Calculations with PBE+D4 in VASP are used to find the strain along [11-20] under uniaxial stress that brings the minimum direct gap of ZnCd2Cl6 (P-3m1) to 3.60 eV within 0.01 eV. The crystal structures used here had previously been relaxed with r2SCAN+D3(BJ). Only the following settings can be evaluated: 0, +1.5, +3 and +4.5 %.

The search begins at +1.5 %, which gives 3.65 eV. Since the result exceeds the target and the direction is not yet known, a further run is made at 0 %, giving 3.68 eV. Using a linear estimate from the last two runs, the target lies at about +4.0 %. The nearest available setting, +4.5 %, gives 3.60 eV. The result is close enough to the target, and the search stops after three runs.